# Which of the films that contain lithium has the required band gap

The task is to find which of 12 films that contain lithium has a band gap of 1.18 eV, within 0.20 eV. The band gap is computed with PBE in VASP, one candidate at a time.

For each candidate we already have the mean nearest-neighbour distance from previous calculations, as listed here:

```
candidate       crystal structure                     film  mean nearest-neighbour distance (Å)
LiNiP(100)                 P4/nmm                    5.6 Å                               2.3171
Li2SnN2(10-11)              P-3m1                   10.1 Å                               2.1070
Li2AgSb(100)                 Cmcm                    4.0 Å                               2.6614
LiSbSe2(010)                   Cm                    5.7 Å                               2.5756
LiTaO3(0001)                  R-3                    9.7 Å                               1.9547
NaLiC2(100)                  Imm2                    8.1 Å                               1.8189
LiZn2Ni3(110)                   –  12 Å, Li at the surface                               2.4765
NaLiCl2O8(010)               Amm2                   10.2 Å                               1.5799
Li4WO4(101)                  I4/m                    5.9 Å                               1.9162
Li2Zn3Cu(111)                   –  11 Å, Cu at the surface                               2.4954
LiPb(110)               CsCl type                   12.4 Å                               3.0671
Li2GaPTe(110)              P4/mmm                    7.7 Å                               2.5496
```

For films that contain lithium, previous results indicate that the band gap mostly falls as the mean nearest-neighbour distance rises: a larger mean nearest-neighbour distance tends to mean a smaller band gap. The choice of candidate follows this trend.

We start with NaLiC2(100). It gives 3.63 eV. Too high. We move to a crystal with a larger mean nearest-neighbour distance, namely LiZn2Ni3(110) (2.4765 Å), which gives 0.00 eV. According to a straight line through the two most recent results, the target corresponds to a mean nearest-neighbour distance of about 2.2627 Å. The candidate closest to this value is LiNiP(100), with 2.3171 Å, and it produces 0.00 eV. That is below the target, so the next candidate should have a smaller mean nearest-neighbour distance: Li2SnN2(10-11), whose mean nearest-neighbour distance is 2.1070 Å. It gives 1.27 eV. This is close enough to the target, and the search among the candidates ends here after four runs.